**Matching a required elastic constant C13 within crystals that contain oxygen**

Among 10 crystals that contain oxygen, an elastic constant C13 of 83.9 GPa, within 2.0 GPa, is sought. Each candidate is calculated in turn with SevenNet-l3i5 in SevenNet 0.13.0. Values of the volume per atom, taken from earlier calculations, are listed for all candidates.

| candidate | volume per atom (Å³) |
|---|---|
| Sr2SnPbO6 (P4/mmm) | 14.87 |
| LuYO3 (P3m1) | 13.33 |
| LiAlSn2O6 (R3) | 10.93 |
| BaZr2PbO6 (P4/mmm) | 15.18 |
| Mg3GaInO6 (R3m) | 12.18 |
| Ga2InBiO6 (P-3m1) | 12.90 |
| Ca3HgO4 (P4/mmm) | 14.42 |
| LiLaTi2O6 (P4/mmm) | 11.85 |
| SrHf2SnO6 (P4/mmm) | 14.21 |
| VInSi2O8 (I-4m2) | 10.50 |

The choice is guided by earlier results for crystals that contain oxygen: a larger volume per atom usually comes with a lower elastic constant C13.

The first candidate is Ga2InBiO6, with an elastic constant C13 of 130.5 GPa. The value lies above the target, so Sr2SnPbO6 is chosen for its larger volume per atom, 14.87 Å³. It yields 61.9 GPa. Drawing a straight line through the two most recent results points to a volume per atom of roughly 14.24 Å³. Among the candidates left, SrHf2SnO6 lies closest, at 14.21 Å³, and its calculation returned 83.5 GPa. This is within the tolerance, and the search stops at this crystal after three runs.